Finding the pressure that gives InGeBiTe4 (I-4m2) a chosen density

At which pressure does the density of InGeBiTe4 (I-4m2) reach 7.11 g/cm³, within 0.05 g/cm³? We answer this with calculations using PBE in GPAW 26.7.0. The calculations can be done only at 0, 2, 4, 6 and 8 GPa.

A first run at 0 GPa gives 6.54 g/cm³. The last result was too low. The next step follows from the fact that pressure raises the density. We therefore try 2 GPa. The run gives 6.85 g/cm³. Draw a straight line through the last two results. It meets the target near 3.7 GPa. The closest setting we can use is 4 GPa, which gives 7.13 g/cm³. This value is close enough to the target. No further runs are needed.